Finding the pressure that gives ZnTe (P6_422) the wanted effective hole mass

Goal: find the pressure at which ZnTe (P6_422) has an effective hole mass of 0.298 mₑ, give or take 0.005 mₑ. Method: HSE06 in VASP. For this check, the available settings are 0, 2, 4, 6 and 8 GPa, so the answer has to come from one of those.

Run 1 at 8 GPa comes out at 0.317 mₑ. The value from the first run is too high, and that run used the end setting of the range. So the only settings worth trying are on the opposite side. With 4 GPa the result is 0.295 mₑ. This one is inside the tolerance, and the search ends with two runs.